**Finding the biaxial strain in the (010) plane that gives Sc2SiGeO7 (Cm) the wanted mean nearest-neighbour distance**

For Sc2SiGeO7 (Cm), the mean nearest-neighbour distance should come to 1.7566 Å, within 0.0006 Å, and the task is to find the biaxial strain in the (010) plane that does this. Calculations are made with PET-OMAD-S in UPET 0.3.1. Runs are possible only at the following settings: 0, +0.8, +1.6 and +2.4 %.

I start at +1.6 %, which gives 1.7579 Å.

The value so far is too high. Since stretching a crystal usually moves its atoms apart, the next run moves to +0.8 %, which gives 1.7549 Å.

The available settings do not allow a result within the tolerance of the target. The two neighbours +0.8 % and +1.6 % bracket the target of 1.7566 Å, but both miss it. The better of them is +1.6 %, with 1.7579 Å. Drawing a straight line between their results, the target is reached at about +1.25 %.